Which biaxial strain in its plane gives TiSnS4 (single layer) a mean nearest-neighbour distance of 2.498 Å, allowing 0.001 Å? The answer comes from calculations with PBE, run in CP2K 2026.2. Runs can only be done at 0, +1, +2 and +3 %. Nothing in between is available.

A first run at 0 % gives a value of 2.490 Å. We know that stretching a crystal usually moves its atoms apart. With the value so far too low, the next setting to try is +1 %. It gives 2.497 Å. That is close enough to the target of 2.498 Å, so the search stops here after two runs.